This memo describes a search for the share of Li replaced by Na at which LiCuO (I4/mmm) has a lattice parameter c of 4.6308 Å, within 0.0300 Å. Each run is a calculation with PBEsol in the unnamed plane-wave code. The available settings are limited to 0, 25, 50, 75 and 100 %, and no runs are possible between or beyond them.

A first run at 0 % gives 3.8358 Å. The starting setting sat at the edge of what is available, and the value it produced is too low. That leaves only settings on one side. Running 25 % next gives 4.2407 Å.

From the last two runs, a linear estimate places the target near 49 %. The run at 50 %, the nearest available setting, gives 4.4757 Å. A straight line through the last two runs reaches the target at about 67 %. The nearest available setting is 75 %, which gives 4.6157 Å. This meets the tolerance, and no further runs are needed.